Question: at which strain along [1-100] under uniaxial stress does the band gap of Mo4Te7Se (P3m1) reach 0.458 eV, within 0.004 eV? Calculations with PBEsol in VASP answer it. Before these calculations, the structures were relaxed with rev-vdW-DF2. Runs can be made only at -1, 0, +0.5 and +1 %. Settings in between cannot be run.

Start at +1 %. Result: 0.367 eV. The first run used a setting at one end of the range. Its result was too low. Only settings on one side remain. The next run uses 0 % and gives 0.428 eV. Go further in the same direction. At -1 %, the result is 0.456 eV. The target was 0.458 eV. This result is within the tolerance, so the search ends.